Searching among crystals of space group C2 for a given band gap

Calculations with G0W0@PBE, carried out in VASP 6.6.1 for one candidate after another, are used to find which of 9 crystals of space group C2 has a band gap of 1.7 eV within 0.2 eV. For the structures themselves, a prior relaxation with PBE was used.

The following table gives the mean atomic mass, known already, for all candidates.

| candidate | mean atomic mass (u) |
|---|---|
| Al5Sb2As3 | 60.32 |
| AlInN2O8 | 24.82 |
| Si2CO6 | 18.24 |
| YSc2Al2InN6 | 35.97 |
| CdGe2SnO7 | 44.40 |
| HfSi2O6 | 36.74 |
| TiSi2O6 | 22.23 |
| ZrSi2O6 | 27.04 |
| Al5Sb2As2P | 55.92 |

Previous results for crystals of space group C2 indicate that a higher mean atomic mass mostly comes with a smaller band gap. Candidates are chosen with this in mind.

We begin with CdGe2SnO7, which gives 3.2 eV. Being too high, the value points to a higher mean atomic mass. Accordingly, Al5Sb2As2P (55.92 u) is calculated next, giving 1.8 eV. Here the target of 1.7 eV is met, and the crystal in question has been found after two runs.